Task: among 13 crystals that contain caesium, find one with a Young's modulus of 39.21 GPa, within 3.00 GPa. I compute one candidate at a time, using MACE-MPA-0+D3(BJ) in MACE. I start from the volumes per atom calculated earlier for each candidate.

| candidate | structure | volume per atom (Å³) |
|---|---|---|
| Cs2HgS2O6 | R-3m | 18.69 |
| CsRbAs2O4 | Pmc2_1 | 21.20 |
| CsRb3As4O8 | Pm | 20.38 |
| Cs2PbSe3 | C2/m | 39.95 |
| CsLaAu4O8 | I-4 | 15.16 |
| Cs2Pt3Se2S2 | Fmm2 | 26.60 |
| Cs2Ag2SiGeO6 | C2 | 18.11 |
| CsLiNb2O6 | R3 | 17.64 |
| Cs2PtI6 | Fm-3m | 41.67 |
| CsSnBr2Cl | P4/mmm | 37.32 |
| Cs2BiSbO4 | C2 | 23.65 |
| CsScHf2O6 | Amm2 | 14.32 |
| CsCdP3O6 | R3 | 17.58 |

My choice follows earlier results for crystals that contain caesium, in which the Young's modulus is mostly lower where the volume per atom is larger. The first calculation, for CsRb3As4O8, gives 25.09 GPa. Too low a result was obtained, and the next candidate, CsCdP3O6, was picked for its smaller volume per atom of 17.58 Å³. Its result is 38.45 GPa. This crystal fits, which ends the search.